**Matching a target effective electron mass within a set of crystals that contain boron**

We want to find, among 10 crystals that contain boron, one with an effective electron mass of 0.49 mₑ (within 0.01 mₑ). Each candidate is calculated in turn using LDA in CP2K. The atomic positions and cell shapes were taken from a prior rev-vdW-DF2 relaxation.

From earlier calculations, the band gap of each candidate is already known:

<table>
<tr><th>candidate</th><th>structure</th><th>band gap (eV)</th></tr>
<tr><td>Al2GaBN4</td><td>P3m1</td><td>1.67</td></tr>
<tr><td>Al3B5P8</td><td>Pmm2</td><td>0.64</td></tr>
<tr><td>B2SbN3</td><td>P-3m1</td><td>0.36</td></tr>
<tr><td>B2SbN3</td><td>C2/m</td><td>0.57</td></tr>
<tr><td>AlBCO</td><td>P3m1</td><td>1.16</td></tr>
<tr><td>Al3B5As8</td><td>Pmm2</td><td>0.57</td></tr>
<tr><td>InB2N3</td><td>Amm2</td><td>0.32</td></tr>
<tr><td>Y2GaBN4</td><td>Pmm2</td><td>0.38</td></tr>
<tr><td>ScAlB2N4</td><td>P3m1</td><td>1.10</td></tr>
<tr><td>BN</td><td>P6_3/mmc</td><td>3.37</td></tr>
</table>

For crystals that contain boron, earlier results show that those with a larger band gap mostly have a larger effective electron mass. That helps decide which candidate to try next. For the first calculation I took Al3B5P8. The result is 0.28 mₑ. The value is below the target. A crystal with a larger band gap is needed, so I took Al2GaBN4 (band gap of 1.67 eV), and it gives 0.93 mₑ. The linear estimate from the last two results is a band gap of roughly 0.97 eV. ScAlB2N4, with 1.10 eV, is the closest of those left, and its result is 0.46 mₑ. Drawing a straight line through the last two points, the target corresponds to a band gap near 1.14 eV. The nearest remaining crystal is AlBCO (1.16 eV), which gives 0.50 mₑ. That is within tolerance, so this crystal is the answer to the search.